The aim is to find the uniaxial strain along x that brings the energy above the undeformed crystal of CdGeAs2 (chalcopyrite) to 6.5 meV/atom within 0.3 meV/atom. We calculate this with LDA in the unnamed plane-wave code. We compute this quantity only at -3, -2.25, -1.5 and -0.75 %.

The first run, at -1.5 %, gives 1.7 meV/atom. So far the value is too low. The known trend that the energy rises as the crystal is deformed further points toward -3 %, and the run there produces 6.7 meV/atom. The result meets the tolerance, and no further runs are needed.